The task is to pick, from 12 gold-doped crystals, the one whose substitution energy is 0.482 eV within 0.100 eV. We work through the candidates one by one, using PBE in Quantum ESPRESSO 7.5. The following table collects the distance to the site's neighbours of each candidate from earlier calculations.

| candidate | crystal structure | defect | mean distance to neighbours (Å) |
|---|---|---|---|
| Zn2CdS3 | I-4m2 | Au-doped, cell of 30 atoms | 2.489 |
| CuOsO3 | R-3c | Au-doped, cell of 40 atoms | 2.136 |
| MnZn | CsCl type | Au-doped, cell of 32 atoms | 2.684 |
| Fe7Co | Im-3m | Au-doped, cell of 32 atoms | 2.586 |
| MgSiN2 | R-3m | Au-doped, cell of 28 atoms | 2.293 |
| ZnHg2Te3 | C2 | Au-doped, cell of 24 atoms | 2.671 |
| PtIr3 | Cmmm | Au-doped, cell of 32 atoms | 2.781 |
| Pd | fcc | Au-doped, cell of 27 atoms | 2.806 |
| SrIr2 | cubic Laves | Au-doped, cell of 24 atoms | 2.840 |
| CoNi2RuSi8 | P4/mmm | Au-doped, cell of 24 atoms | 2.555 |
| Hf2NiPtGe2 | P-4m2 | Au-doped, cell of 24 atoms | 2.704 |
| Pt2Rh | CdI2 type | Au-doped, +1.5% biaxial strain in the (0001) plane, cell of 27 atoms | 2.815 |

Earlier results for gold-doped crystals show that those with a larger distance to the site's neighbours mostly have a lower substitution energy. We can use this to guide our choice. Starting with Au-doped MnZn, we get a substitution energy of -0.164 eV. Too low. The next candidate should have a smaller distance to the site's neighbours, so we take Au-doped Fe7Co, at 2.586 Å, and get 0.887 eV. If the distance to the site's neighbours and the result were linked by a straight line, the target would sit at about 2.624 Å. We choose Au-doped ZnHg2Te3, whose distance to the site's neighbours of 2.671 Å is closest, and get 0.468 eV. This lies within the tolerance, so the search ends with this crystal.